## The biaxial strain in the (0001) plane at which Cd3TeSe2 (P3m1) attains a chosen band gap

For Cd3TeSe2 (P3m1), we searched for the biaxial strain in the (0001) plane that brings the band gap to 0.654 eV, allowing a deviation of 0.007 eV, using GLLB-SC as implemented in GPAW. The crystal structures had been relaxed with r2SCAN before these calculations. Runs are available at 0, +1, +2 and +3 % and at no other settings.

A first run at +3 % returns 0.801 eV.

Because the first run was already at a limit of the range and came out too high, the remaining choices all fall on one side. +1 % was next in line and produced 0.707 eV.

From a straight line through the last pair of results, the target should be reached near -0.1 %. The nearest setting available to us is 0 %, and it yields 0.657 eV.

This is close enough to 0.654 eV to satisfy the tolerance, and the search stops at this point.